It is asked at which biaxial strain in the (001) plane the density of ZnGeN2 (Pna2_1) reaches 5.81 g/cm³, within 0.01 g/cm³. The question is answered by calculations with PBE in GPAW. The settings open to calculation are restricted to -0.5, 0, +0.5 and +1 %.

The search is begun at 0 %, where 5.85 g/cm³ is obtained. Because the current result is too high and stretching a crystal usually lowers its density, the search proceeds to +1 %. The value found there is 5.76 g/cm³. From a straight line through the two most recent results, the target is expected at about +0.44 %. At +0.5 %, the closest setting available, 5.81 g/cm³ is obtained. This value lies within the tolerance of the target, so the search is concluded after three runs.